**Selecting a crystal from crystals that contain nitrogen by its density**

In this section I try to find which of 10 crystals that contain nitrogen has a density of 3.54 g/cm³ to within 0.50 g/cm³, calculating the density of one candidate after another with PET-OMAD-S in UPET. Each candidate is listed below together with its mean atomic mass, which was known in advance.

| candidate | mean atomic mass (u) |
|---|---|
| TaN (WC type) | 97.48 |
| Ta2NbN3 (P-6) | 82.80 |
| ZrHf3Ti2N6 (C2/m) | 67.21 |
| Zr2Ti2C3N (R-3m) | 41.03 |
| Sc2AlInN4 (P2/m) | 35.97 |
| AlB5As2N4 (Cm) | 23.91 |
| Si2CN4 (Aea2) | 17.74 |
| TaW2CN2 (P-6m2) | 98.11 |
| In2PN (R-3m) | 68.66 |
| AlInAsN (P3m1) | 57.68 |

Previous results for crystals that contain nitrogen reveal a tendency for a higher mean atomic mass to accompany a higher density, and the candidates were chosen with this in mind.

The first candidate is Ta2NbN3, whose density comes out as 12.19 g/cm³. This is too high, so the next candidate should have a lower mean atomic mass: Sc2AlInN4, with a mean atomic mass of 35.97 u, which gives 5.51 g/cm³. Drawing a straight line through the last two results, the target would be reached at a mean atomic mass of about 22.16 u, so the nearest remaining candidate, AlB5As2N4 (23.91 u), was calculated next and gives 3.30 g/cm³. Since this result lies within the tolerance, this crystal is the one being looked for, and the search was complete after three runs.